The thickness of a film with (11-20) faces at which TaNbN2 (P-6m2) attains a given work function

The task is to find the thickness of a film with (11-20) faces that brings the work function of TaNbN2 (P-6m2) to 4.060 eV, within 0.010 eV, with PBEsol calculations in Quantum ESPRESSO. No settings other than 4.4, 5.9, 7.3 and 8.8 Å were accessible to the calculations.

The first run, at 7.3 Å, gives 4.301 eV. The value is too high, but one run cannot show the direction. A second run at 8.8 Å gives 4.322 eV. The last step went the wrong way, so the next run is at 4.4 Å, on the other side. It gives 4.053 eV. With this value inside the tolerance, no further runs are needed.